## Search over pressure for a set change in volume per atom of Si3GeSnC3 (P3m1)

The question is which pressure brings the change in volume per atom of Si3GeSnC3 (P3m1) to -4.82 %, within 0.20 %. Calculations with GFN1-xTB in tblite 0.8.0 answer it. The available settings are 1, 2, 3 and 4 GPa. No others can be run.

The search starts at 3 GPa. The result is -4.10 %. The value exceeds the target. One run cannot show which way to go. A second run at 2 GPa gives -3.51 %. The linear estimate from the last two runs is about 4.2 GPa. The closest setting on offer is 4 GPa. The result is -4.68 %. This is close enough to -4.82 %. The search is complete.